## Matching a prescribed effective electron mass within a set of crystals of three elements

To find which of 9 crystals of three elements reaches an effective electron mass of 0.211 mₑ within 0.010 mₑ, the candidates are calculated one by one with vdW-DF-C09 in SIESTA 5.4.2.

Earlier calculations give the minimum direct gap of each candidate, as listed below.

| candidate | minimum direct gap (eV) |
|---|---|
| Cd4HgSe5 (Cm) | 0.3 |
| Cd4HgS5 (Cm) | 0.8 |
| ZrHfSe4 (P-4m2) | 0.4 |
| Ca2SO (P4/mmm) | 2.2 |
| Ge5SnN8 (Pm) | 1.2 |
| Sc2Zn2S5 (P-3m1) | 1.8 |
| PSeS (C2/m) | 0.6 |
| Al2TeSe (P6_3mc) | 1.3 |
| LuGaO3 (cubic perovskite) | 3.7 |

Among crystals of three elements, a larger minimum direct gap has mostly gone with a larger effective electron mass in earlier results, and the choice of candidates follows this.

For Ca2SO, the first candidate, the effective electron mass comes out as 0.381 mₑ. Next comes Ge5SnN8, chosen for its smaller minimum direct gap of 1.2 eV because the last result was too high, and it yields 0.214 mₑ. Here the tolerance is met, and this crystal is the one that was looked for.